The task: find the biaxial strain in the (0001) plane at which FeCoNi2 (R-3m) has a mean nearest-neighbour distance of 2.4342 Å, to within 0.0020 Å. Each run is a PBEsol calculation in Quantum ESPRESSO. The choice is limited to -1.5, -1, -0.5 and 0 %, the only settings at which runs can be made.

At 0 %, the first result is 2.4573 Å. The value is too high. Since stretching a crystal usually moves its atoms apart, the next setting to try is -1 %, which gives 2.4331 Å. That is close enough to 2.4342 Å, so we stop. An interpolation between the runs puts exactly 2.4342 Å at about -0.955 %.